# Finding a crystal with a chosen mean nearest-neighbour distance among crystals that contain oxygen

Calculations with WC in SIESTA are used to find, among 10 crystals that contain oxygen, one whose mean nearest-neighbour distance is 2.27 Å within 0.02 Å. Candidates are taken one at a time.

For every candidate, the mean atomic mass is known in advance:

| candidate | structure | mean atomic mass (u) |
|---|---|---|
| TaNbAg2O6 | R-3 | 59 |
| GeSn3O8 | Immm | 46 |
| GeO2 | P6_3/mmc | 35 |
| SrLaGaO4 | I4mm | 51 |
| NaNO2 | Imm2 | 17 |
| Ba2NbFeO6 | P4/mmm | 52 |
| Zn3CdO4 | Cm | 47 |
| KCu3O2 | R-3m | 44 |
| LaLuO3 | P3m1 | 72 |
| Sr2TiSnO6 | P4/mmm | 44 |

For crystals that contain oxygen, previous results indicate that the mean atomic mass and the mean nearest-neighbour distance tend to rise together, a higher mean atomic mass mostly accompanying a larger mean nearest-neighbour distance. The next candidate is chosen with this in mind. Beginning with Sr2TiSnO6, the result is 2.13 Å. That falls short, so the next candidate is Ba2NbFeO6, with a higher mean atomic mass of 52 u. The calculation gives 2.14 Å. The result is below the target, which points to a crystal with a higher mean atomic mass. TaNbAg2O6, whose mean atomic mass is 59 u, gives 2.07 Å. With TaNbAg2O6 the result moves the wrong way, so the mean atomic mass is only a rough guide. The search continues from here. Since the result falls short of the target, LaLuO3 is chosen next for its higher mean atomic mass of 72 u. Its value is 2.27 Å. This crystal matches the target within the tolerance and is the one sought.